## Finding the share of O replaced by S that gives Li4GeO4 (Cmcm) a chosen lattice parameter c

Our task is to find the share of O replaced by S for which the lattice parameter c of Li4GeO4 (Cmcm) comes to 6.07 Å, allowing a deviation of 0.05 Å. The calculations are done with PBE in ABINIT 10.8.3. Runs were not possible at arbitrary settings. We could use 0, 12.5, 50, 75 and 100 % and no others.

Our first calculation is at 75 %. The result is 7.12 Å. The value is too high so far. Since one result says nothing about the direction, we try a second setting, 100 %, and obtain 7.77 Å. A straight line through the last two runs reaches the target at about 35 %. The nearest available setting is 50 %, which gives 6.42 Å. Since the last step helped but did not reach the target, we take 12.5 %, further along, and get 6.22 Å. We moved in the right direction but stopped short of the target. Going on to 0 % gives 6.10 Å. That is close enough to the target of 6.07 Å, and no further runs were needed. In total the search took five runs.